### InP (zinc blende): share of P replaced by As required for a given lattice parameter a

For InP (zinc blende), the share of P replaced by As giving a lattice parameter a of 5.9875 Å, to within 0.0040 Å, was sought through a series of calculations with GFN1-xTB in tblite 0.8.0. Calculations could be carried out only at 0, 25, 50, 75 and 100 %.

At 75 %, the starting point, the result was 6.0495 Å.

The result was too high, and by itself it could not show the direction to take. A run at 25 % followed and gave 5.9944 Å.

The result had moved toward the target without reaching it, so 0 %, further in the same direction, was tried next and gave 5.9755 Å.

The results for the neighbouring settings 0 % and 25 % lay on either side of 5.9875 Å, and both were outside the tolerance. The closest was 5.9944 Å, obtained with 25 %. Interpolating linearly between the two results gave about 16 % for the target.